## Control of the mean nearest-neighbour distance of GaIn3S6 (R3) through the biaxial strain in the (0001) plane

The aim was a mean nearest-neighbour distance of 2.469 Å for GaIn3S6 (R3), within 0.004 Å, by varying the biaxial strain in the (0001) plane. Calculations used r2SCAN in VASP. Only -3, -1.5, 0, +1.5 and +3 % are available as settings for the runs.

We started at 0 %. This gives 2.501 Å. The current result is too high. Because stretching a crystal usually moves its atoms apart, the search moved to -1.5 %, which gave 2.486 Å.

From a straight line through the last two results, the target lies at about -3.2 %. At -3 %, the closest setting, the value is 2.470 Å. The search stops here, since the result matches 2.469 Å within the tolerance.